## Searching crystals that contain aluminium for a given band gap

Problem: from 12 crystals that contain aluminium, find a crystal with a band gap of 3.9 eV (tolerance 0.2 eV). The band gap is computed with r2SCAN in VASP 6.6.1 for one candidate at a time. The table below gives the mean nearest-neighbour distance of every candidate, taken from earlier calculations.

| candidate | mean nearest-neighbour distance (Å) |
|---|---|
| Al4CO4 (Cmc2_1) | 1.7985 |
| AlRu (CsCl type) | 2.5845 |
| KAlSiO4 (P6_3) | 1.8264 |
| Al4AsN3 (Pm-3m) | 2.2167 |
| TaNbAl2O8 (P2) | 1.8933 |
| Al3P2N (Pm) | 2.0914 |
| AlGa3Sb2P2 (Amm2) | 2.4676 |
| Al3B2As3P2 (R3m) | 2.1966 |
| SrAl2PbO6 (I-42m) | 2.0014 |
| AlBN2 (Pca2_1) | 1.6656 |
| AlGaSbP (Cm) | 2.4511 |
| AlBPN (Pmm2) | 1.7877 |

For crystals that contain aluminium, earlier results suggest that a larger mean nearest-neighbour distance usually comes with a smaller band gap, so the choice follows that trend.

The search begins with Al4AsN3, and the result is 1.1 eV. The last value is too low. Choosing a smaller mean nearest-neighbour distance leads to KAlSiO4, with a mean nearest-neighbour distance of 1.8264 Å, which gives 5.2 eV. Linear estimate from the last two results: the target should lie at a mean nearest-neighbour distance near 1.9502 Å. The closest remaining candidate is SrAl2PbO6, with 2.0014 Å. Its result is 0.2 eV. The last two points, taken on a straight line, give about 1.8719 Å as the mean nearest-neighbour distance for the target. The nearest remaining crystal is TaNbAl2O8, at 1.8933 Å, and it yields 3.8 eV. The search ends here after four runs: this crystal meets the target.